# Searching crystals that contain arsenic for a crystal with a target density

The task was to identify, among 11 crystals that contain arsenic, a crystal with a density of 3.1 g/cm³ ± 0.2 g/cm³. I calculated candidates one by one using PBEsol in SIESTA 5.4.2. Known mean atomic mass of the candidates:

```
candidate         mean atomic mass (u)
Ta2SbAsO8 (P1)                   57.21
Cd3As2 (Pn-3m)                   97.41
Ga4SbAs2P (Cm)                   72.68
Al5As3P2 (I-4m2)                 42.16
In7As3P4 (R3m)                   82.31
K2NaGaAs2 (Ibam)                 53.46
Ga2In2Sb3As (Pm)                101.16
Al2GaAs3 (P3m1)                  58.08
CoPdSbAs (Pmm2)                  90.51
GaInAsP (R3m)                    72.61
TiCdAs2 (R3m)                    77.53
```

Earlier results for crystals that contain arsenic link the two properties: a higher mean atomic mass mostly means a higher density. I pick the candidate accordingly.

I started with GaInAsP and obtained 4.9 g/cm³.

Since the value exceeds the target, I took K2NaGaAs2, whose mean atomic mass is lower at 53.46 u. The result was 3.3 g/cm³.

With this result inside the tolerance, I have found the crystal, after two runs.